How the strain along [0001] under uniaxial stress sets the mean nearest-neighbour distance of MgCd2Ag4Sn (R-3m)

The question here is at which strain along [0001] under uniaxial stress the mean nearest-neighbour distance of MgCd2Ag4Sn (R-3m) comes to 2.879 Å, to within 0.001 Å. Calculations with PBE in VASP 6.6.1 are used to find it. For this question, results are available only for -1.5, -1, -0.5 and 0 %.

A first run at 0 % gives a value of 2.896 Å. We know that stretching a crystal usually moves its atoms apart. With the current value too high, this points to -1 % as the next setting, and the run there gives 2.879 Å. Since this falls within the tolerance, the search ends after two runs.